Which of 12 crystals of space group Imm2 has a minimum direct gap of 1.08 eV, within 0.10 eV? You calculate the minimum direct gap for one candidate at a time with PBE in VASP. The following table shows, for each candidate, the formation energy that earlier calculations report.

| candidate | formation energy (eV/atom) |
|---|---|
| LuScTa2O8 | −3.212 |
| Sc4GaIn2N7 | −0.948 |
| NaLiSi2 | 0.264 |
| Hf3Ge3N8 | −0.660 |
| Zn3Te2Se | −0.533 |
| ZnCd2SeS2 | −0.656 |
| SrHfAl2O6 | −3.058 |
| AlGa2N3 | −0.770 |
| Ga3As2P | −0.367 |
| Na2Bi2SO3 | −1.122 |
| YGaInN3 | −0.405 |
| KLi2AuO2 | −1.002 |

The choice follows a trend from earlier results for crystals of space group Imm2. Where the formation energy is higher, the minimum direct gap is mostly smaller. For Zn3Te2Se, the first candidate, you obtain 0.92 eV. Since the value falls short of the target, ZnCd2SeS2 comes next, with a lower formation energy of −0.656 eV/atom. It gives 0.89 eV. The rule of thumb fails for ZnCd2SeS2, whose result lies further from the target. Other factors besides the formation energy matter, and the search continues. Since the value falls short of the target, AlGa2N3 comes next, with a lower formation energy of −0.770 eV/atom. It gives 2.28 eV. Too high, so you choose Hf3Ge3N8, whose formation energy is higher at −0.660 eV/atom. The calculation gives 1.01 eV. The value is close enough to 1.08 eV, so this crystal is the answer.